NaF (rock salt): determination of the share of F replaced by H that yields a specified volume per atom

This section determines the share of F replaced by H required for NaF (rock salt) to reach a volume per atom of 13.651 Å³ within 0.060 Å³. All runs were performed in SIESTA at the PBE level. Calculations are available only at 0, 25, 50, 75 and 100 %.

An initial calculation at 75 % resulted in 13.817 Å³.
Being above the target, this value calls for a second run to show which way to go. At 25 %, 13.320 Å³ was obtained.
A linear estimate from the last two results places the target near 58 %. The closest available setting is 50 %, which gave 13.525 Å³.
It was found that 13.651 Å³ falls between the results for 50 % and 75 %, which are neighbouring settings, while neither result is within the tolerance. The search was therefore ended without a match. 50 % is the closest, at 13.525 Å³. A linear estimate places the target at about 61 %.

All runs described above are listed in the following table in the order in which they were carried out.

| share replaced (%) | volume per atom (Å³) |
|---|---|
| 75 | 13.817 |
| 25 | 13.320 |
| 50 | 13.525 |